Our candidates are 10 crystals of four elements. The goal is an effective hole mass of 0.34 mₑ, within 0.08 mₑ. Each calculation uses RPBE in SIESTA and covers one crystal. The structures used here come from an earlier relaxation with PBEsol. From earlier calculations, each candidate has a known band gap. The table collects them.

| candidate | structure | band gap (eV) |
|---|---|---|
| AlGaInN3 | Cm | 1.399 |
| TiSnPb2O6 | P4mm | 1.704 |
| Zn4Cd3SnO8 | Cm | 0.779 |
| YSc2InN4 | I-4m2 | 0.767 |
| Al6Sb3As2P | Pm | 0.704 |
| HfSnPb2O6 | P4mm | 2.426 |
| TiNi4SiO8 | F-43m | 1.039 |
| MgAlInO4 | R3m | 2.744 |
| Sc3Al2GaN6 | C2/m | 0.808 |
| Zn2SiSnO6 | R3 | 2.570 |

Earlier results give us a rule of thumb for crystals of four elements. When the band gap is larger, the effective hole mass is mostly larger too. This guides which candidate we try. First up is MgAlInO4, with an effective hole mass of 2.63 mₑ. This is too high, so we go to a crystal with a smaller band gap. That is Al6Sb3As2P, with 0.704 eV. Its result is 0.23 mₑ. The linear estimate from the last two results is a band gap of about 0.797 eV. Sc3Al2GaN6, at 0.808 eV, is the nearest one left. Its result is 0.29 mₑ. It meets the target within the tolerance. We have found our crystal.